The task is to find the pressure at which Ti2NbVO8 (C2/m) has a lattice parameter a of 9.29 Å, to within 0.01 Å. The calculations use CHGNet 0.3.0 in the chgnet package. For this question, results exist at 0, 1.5, 3 and 6 GPa only.

Run one is made at 0 GPa. It gives 9.41 Å. The value so far is too high. Since pressure usually shortens the lattice parameters, the next setting to try is 3 GPa, which gives 9.34 Å. Drawing a straight line through the last two points gives about 5.1 GPa for the target. The nearest setting we can use is 6 GPa. It gives 9.29 Å. That result is close enough to the target of 9.29 Å, and no further runs are needed.